Here is our question. Which of 12 crystals of space group Cmcm has a minimum direct gap of 6.56 eV, within 0.20 eV? We calculate the minimum direct gap for one candidate at a time, using HSE06 in VASP 6.6.1. Keep in mind how the structures were prepared. They were relaxed earlier with r2SCAN.

Here are the candidates with their mean atomic mass. These values are known in advance.

| candidate | mean atomic mass (u) |
|---|---|
| BiPSe4 | 92.64 |
| MgSO4 | 20.06 |
| ScVO4 | 26.65 |
| VGaO4 | 30.78 |
| BaSe3 | 93.56 |
| CaHf2O5 | 59.63 |
| VAlO4 | 23.65 |
| VInO4 | 38.29 |
| SnS | 75.38 |
| CsLi2Cl3 | 42.19 |
| CuAgS | 67.83 |
| CsCu2I3 | 106.78 |

Here is a useful pattern from earlier results. Among crystals of space group Cmcm, the minimum direct gap is mostly smaller when the mean atomic mass is higher. This guides the search. First we calculate CsLi2Cl3. The result is 6.92 eV. The target is lower than this. We move to a crystal with a higher mean atomic mass. That is CaHf2O5, at 59.63 u. The result is 6.46 eV. So this crystal matches the target of 6.56 eV. We can stop the search now.